We look for the biaxial strain in the (0001) plane at which PdSb (NiAs type) has a volume per atom of 20.777 Å³ (to within 0.030 Å³), using PET-OMAD-S in UPET 0.3.1. Runs can be performed at 0, +1, +2 and +3 %, but not at any intermediate setting.

At +1 %, the first result is 20.358 Å³. The result so far is too low. Since stretching a crystal usually gives it more volume, we move to +2 %, which gives 20.553 Å³. By a linear estimate the target lies near +3.1 %. The nearest setting we can use is +3 %, which gives 20.768 Å³. This lies within the tolerance, which completes the search.